Which of 9 films with (11-20) faces has an electron affinity of 3.917 eV, within 0.030 eV? Calculations with BLYP in VASP, one candidate at a time, can find out. The structures themselves come from an earlier relaxation with PBE. The table below lists the band gap of each candidate, taken from earlier calculations.

| candidate | crystal structure | film | band gap (eV) |
|---|---|---|---|
| CdTe(11-20) | wurtzite | 11.7 Å | 1.357 |
| SiGe5(11-20) | P3m1 | 8.1 Å, H-capped | 1.017 |
| SnPbTe2(11-20) | R-3m | 9.2 Å | 0.759 |
| GaCuAsBr(11-20) | R3m | 8.1 Å | 1.303 |
| CdPbTe2(11-20) | R-3m | 9.0 Å | 0.726 |
| MgZnO2(11-20) | P3m1 | 8.2 Å | 2.171 |
| Pb5SeS4(11-20) | R-3m | 8.6 Å | 1.327 |
| CaCd2As2(11-20) | P-3m1 | 6.7 Å | 0.174 |
| InAuTe2(11-20) | R3m | 9.3 Å | 0.731 |

Earlier results for films with (11-20) faces show that those with a larger band gap mostly have a smaller electron affinity, which helps guide the choice.

The search starts with InAuTe2(11-20), which gives 4.076 eV.

Since the value is above the target, SiGe5(11-20) follows, its band gap of 1.017 eV being larger. It returns 3.338 eV.

By a linear estimate from the last two results, the target lies near a band gap of 0.793 eV. The closest remaining candidate is SnPbTe2(11-20), at 0.759 eV, which yields 3.635 eV.

After three runs, the search ends without a match. Judging by the results so far and the rule that steered the search, the crystal being sought should have a band gap between 0.731 eV and 0.759 eV, yet none of the untried candidates falls in that range. The nearest result came from InAuTe2(11-20), at 4.076 eV.